## Crystals that contain aluminium screened by minimum direct gap

This search looked among 12 crystals that contain aluminium for one with a minimum direct gap of 1.328 eV, within 0.050 eV. Candidates were calculated one after another using PBE+D3 in CP2K 2026.2. The following table lists the mean atomic mass of each candidate, which was known before any calculation.

```
candidate          mean atomic mass (u)
CaAlSiH (P3m1)                     24.0
AlInP2 (P3m1)                      50.9
AlBP2 (P3m1)                       24.9
Al4SbAs2P (P-42m)                  51.3
GaAlAs2 (P-4m2)                    61.6
AlHO2 (Cmc2_1)                     15.0
AlGa2InSe6 (Cm)                    75.5
Al3SbAs2 (I-4m2)                   58.8
AlGa3AsP3 (Cm)                     50.5
AlGa4As5 (R3m)                     68.0
Al3AsP2 (C222)                     36.3
LiAlBr4 (P-4m2)                    58.9
```

For crystals that contain aluminium, earlier results indicated that the minimum direct gap is mostly smaller where the mean atomic mass is higher. This was used to pick candidates.

1. AlHO2 was taken as the first candidate. Its minimum direct gap was 5.442 eV.
2. Since the value was too high, AlGa2InSe6 was calculated next, as its mean atomic mass of 75.5 u was higher. The result was 0.407 eV.
3. The straight line through the two latest results met the target at a mean atomic mass of about 64.4 u, and GaAlAs2, at 61.6 u, was the nearest candidate left. It gave 0.938 eV.
4. A linear estimate from the last two results placed the target near a mean atomic mass of 51.4 u. The closest remaining candidate was Al4SbAs2P, at 51.3 u, which gave 0.683 eV.
5. Al4SbAs2P did not follow the rule of thumb, and its result lay further from the target. The mean atomic mass was thus not all that counted, and the search went on. Since the value was too low, AlGa3AsP3 was calculated next, as its mean atomic mass of 50.5 u was lower. The result was 1.347 eV.

This crystal satisfied the target within the tolerance, and no further candidates were checked.